# Picking out one of the films that contain oxygen by its electron affinity

Out of 11 films that contain oxygen, which one has an electron affinity of 3.177 eV, within 0.200 eV? We calculate electron affinity one candidate at a time with PBEsol in SIESTA 5.4.2. The geometries come from an earlier relaxation with LDA.

Here is the band gap of each candidate, from earlier calculations:

```
candidate	crystal structure	film	band gap (eV)
LaYSc2O6(010)	Cm	5.1 Å	3.14
TiO2(110)	P4_2/mnm	6.4 Å	2.38
HfSiO4(110)	I4_1/amd	9.2 Å	4.56
YTaO4(010)	P2/c	5.4 Å	4.73
TaNbO5(100)	Pmn2_1	5.7 Å	2.14
Au4S3O3(100)	C2	17.1 Å	0.21
LiNbO3(11-20)	R3c	5.1 Å	3.51
ZrSiO4(110)	I4_1/amd	9.3 Å	4.31
KScO2(11-20)	R-3m	7.9 Å	3.11
LaTaO4(001)	P2_1/c	7.6 Å	3.99
NaNbO3(11-20)	R3c	10.8 Å	2.52
```

Earlier results for films that contain oxygen show that those with a larger band gap mostly have a smaller electron affinity. We can use that to guide the choice. Starting with ZrSiO4(110), the result is 3.378 eV. Since the result is above the target, we pick HfSiO4(110) with its larger band gap of 4.56 eV. That gives 3.223 eV. So this is the crystal we were looking for.